The search covers 11 crystals that contain oxygen. Goal: a shear modulus of 19 GPa, within 3 GPa. Each candidate is run separately with MACE-MPA-0+D3(BJ) in MACE.

For each candidate, earlier calculations have already given the formation energy:

| candidate | structure | formation energy (eV/atom) |
|---|---|---|
| Bi4TeSe4O | Cm | -0.51 |
| Hf2SiSnO8 | I-4m2 | -2.98 |
| Cd3Te3O10 | P2_1 | -1.27 |
| ScGa2InO6 | R3 | -2.40 |
| Hf3TiO8 | P-43m | -3.63 |
| KLaHfSnO6 | P4/mmm | -2.96 |
| ZnSO4 | F-43m | -1.53 |
| SiO2 | R32 | -2.95 |
| ZrPbBi2O6 | R3 | -1.98 |
| Si3SnO8 | Immm | -2.54 |
| Al2SnO5 | Pnma | -2.61 |

Among crystals that contain oxygen, those with a higher formation energy mostly have a lower shear modulus, according to earlier results. The choice follows that.

Starting with ZnSO4 gives 9 GPa. Below target, so ScGa2InO6 is chosen for its lower formation energy of -2.40 eV/atom. It yields 74 GPa. Linear estimate from the last two results: a formation energy near -1.66 eV/atom. Of the remaining candidates, ZrPbBi2O6, at -1.98 eV/atom, comes nearest. Result: 18 GPa. This is the crystal that was looked for.